# Tuning the strain normal to the plane of Fe2Co2NiPd3 (P2/m) by biaxial strain in the (001) plane

The aim of this search is to find the biaxial strain in the (001) plane at which the strain normal to the plane of Fe2Co2NiPd3 (P2/m) reaches 0.64 %, within 0.10 %. Each setting is checked by a calculation with EAM in LAMMPS 22 Jul 2025. No runs can be made between the listed settings, which are -1.6, -0.8, +0.8 and +1.6 %.

The search begins at +0.8 %, where the calculation gives -0.65 %. It is known that a crystal that is stretched in a plane usually gets thinner across it. With the value so far too low, the workflow continues on the side this indicates and calculates -1.6 %, which yields 1.27 %.

A linear estimate based on the last two runs gives about -0.81 %, and the run at the nearest available setting, -0.8 %, results in 0.64 %. Since the result falls inside the tolerance, the search is complete after three runs.